At which biaxial strain in the (001) plane does the volume per atom of Ti4Si3Ge (P2/m) come to 14.709 Å³, within 0.030 Å³? Calculations with PET-OMAD-S in UPET give the answer. Results can be looked up for the settings -1.6, 0, +0.8 and +1.6 %, but not for any intermediate setting.

The first run, at 0 %, gives 14.465 Å³. We know that stretching a crystal usually gives it more volume. With the value too low, the next run uses +1.6 % and gives 14.721 Å³. This is within the tolerance, so the search stops here. An interpolation between the runs suggests that exactly 14.709 Å³ corresponds to about +1.525 %.